This brief looks for the strain along [0001] under uniaxial stress at which BP (wurtzite) has a volume per atom of 11.864 Å³, to within 0.020 Å³. The calculations use GFN1-xTB and are run with tblite 0.8.0. For reference, the available settings are -3.6, -2.4, -1.2 and 0 %, and no others.

A first run is made at -3.6 %. The result is 11.644 Å³. The value so far is too low. Since stretching a crystal usually gives it more volume, the next run moves to -1.2 %, which gives 11.868 Å³. This lies within the tolerance, so the search ends after two runs.